On the biaxial strain in the (100) plane at which Ti2Ta2Si3Ge (Pmm2) attains a set in-plane stress

Target: an in-plane stress of 5.70 GPa for Ti2Ta2Si3Ge (Pmm2), within 0.60 GPa, reached by adjusting the biaxial strain in the (100) plane. Each run is a PBE calculation in the unnamed plane-wave code. Runs can be performed at the following settings only: -1.6, -0.8, +0.8 and +1.6 %.

The search begins at -0.8 %, which gives -3.16 GPa. So far the result is too low. It is known that more stretching needs more tensile stress. The next setting was therefore +0.8 %, which gave 2.84 GPa. The last two runs, joined by a straight line, point to about +1.56 %. At +1.6 %, the nearest available, 5.37 GPa is obtained. With this, the target of 5.70 GPa is matched within the tolerance. The search ends here.